**Screening crystals that contain vanadium for a target net spin moment per atom**

Among 12 crystals that contain vanadium, one with a net spin moment per atom of 0.172 μB ± 0.020 μB is sought. Each candidate is calculated in turn, using rev-vdW-DF2 in VASP 6.6.1. Density of states near the Fermi level from earlier calculations, by candidate:

```
candidate           DOS within 0.2 eV of the Fermi level (states/eV per atom)
VWSeS3 (P3m1)                                                            0.38
VMoSe4 (P-6m2)                                                           0.27
VTeSe (P-6m2)                                                            0.69
VPt2Te3Se3 (P3m1)                                                        0.46
TiV2S6 (P-31m)                                                           0.60
V2SbTe2 (P6_3/mmc)                                                       0.81
VMnTe4 (P-6m2)                                                           0.66
VPt2Se6 (P-3m1)                                                          0.41
VMoTeSe3 (P3m1)                                                          0.33
V2WSe4S2 (P3m1)                                                          0.32
VPtSe2S2 (P-3m1)                                                         0.52
VCrTe4 (P2/m)                                                            0.74
```

For crystals that contain vanadium, earlier results indicate that densities of states near the Fermi level and net spin moments per atom mostly rise together. Candidates are chosen accordingly. Starting with VCrTe4, the calculation gives 0.602 μB. A candidate with a lower density of states near the Fermi level should bring the value down. The next one is VMoTeSe3, whose density of states near the Fermi level is 0.33 states/eV per atom, and it gives 0.142 μB. The last two results, joined by a straight line, place the target near a density of states near the Fermi level of 0.36 states/eV per atom. VWSeS3, with 0.38 states/eV per atom, is closest of those left. Result: 0.117 μB. The value for VWSeS3 departs from the target, against expectation from density of states near the Fermi level. Other factors matter. The search continues. A crystal with a higher density of states near the Fermi level is needed because the last value is too low. The choice falls on VPt2Se6 (density of states near the Fermi level 0.41 states/eV per atom), which gives 0.142 μB. That is too low. Next comes a crystal with a higher density of states near the Fermi level: VPt2Te3Se3, at 0.46 states/eV per atom. It gives 0.169 μB. This is the crystal that was sought. The search ends.